Search among crystals that contain nickel by mean nearest-neighbour distance

Among 12 crystals that contain nickel, a crystal with a mean nearest-neighbour distance of 2.49 Å within 0.01 Å is sought. The mean nearest-neighbour distance is calculated for one candidate at a time, with SevenNet-0 in SevenNet.

Values of mean atomic mass, already known, are tabulated for the candidates below.

| candidate | structure | mean atomic mass (u) |
|---|---|---|
| MnCo2Ni5 | Cmmm | 58 |
| Co3Ni5Ru2 | P-6m2 | 67 |
| Co2NiSi6 | I4/mmm | 38 |
| CoNiPd4Sn2 | Pmmm | 98 |
| Co6NiPt | P4/mmm | 76 |
| NiSb3 | Im-3 | 106 |
| FeNi | WC type | 57 |
| Ti3Al2Ni3 | Pm | 47 |
| CoNi2IrSi4 | Pm | 60 |
| NiRh | WC type | 81 |
| MgNi3C | Pm-3m | 42 |
| FeNi | Fd-3m | 57 |

The choice is guided by earlier results for crystals that contain nickel, in which a higher mean atomic mass mostly came with a larger mean nearest-neighbour distance.

The mean nearest-neighbour distance of CoNiPd4Sn2, taken first, comes out as 2.73 Å. With the result too high, CoNi2IrSi4 is calculated next, as its mean atomic mass of 60 u is lower. The value obtained is 2.33 Å. A straight-line estimate through the last two results gives a mean atomic mass of about 75 u. The nearest remaining candidate, Co6NiPt at 76 u, yields 2.49 Å. The target of 2.49 Å is met, so this is the crystal that was looked for.